Aim: find which of 13 crystals of space group P3m1 reaches a density of states near the Fermi level of 0.506 states/eV per atom, give or take 0.010 states/eV per atom. Method LAK, program VASP, one crystal at a time. Structure relaxation was done earlier, with rev-vdW-DF2.

The mean atomic mass of each candidate, known before the search:

| candidate | mean atomic mass (u) |
|---|---|
| Al2CuGeS5 | 39 |
| NbWTeSe3 | 107 |
| Ta2Si3GeC4 | 57 |
| NbWSe3S | 91 |
| HfMoSnSe6 | 96 |
| Sn2Te2SeS | 101 |
| Zr2Si3GeC4 | 39 |
| HfWSnSe6 | 106 |
| WSnTe4 | 135 |
| Ti2MoSe4S2 | 64 |
| InGe2SbO5 | 51 |
| CdSiNCl | 47 |
| Ti2PtTe4Se2 | 107 |

For crystals of space group P3m1, earlier results suggest that the density of states near the Fermi level is mostly higher where the mean atomic mass is higher. I pick candidates on that basis. I begin with CdSiNCl and get 0.259 states/eV per atom. That is below the target. I move to a higher mean atomic mass and take NbWTeSe3 (107 u), which gives 0.504 states/eV per atom. The search ends with NbWTeSe3 at 0.504 states/eV per atom, in two runs.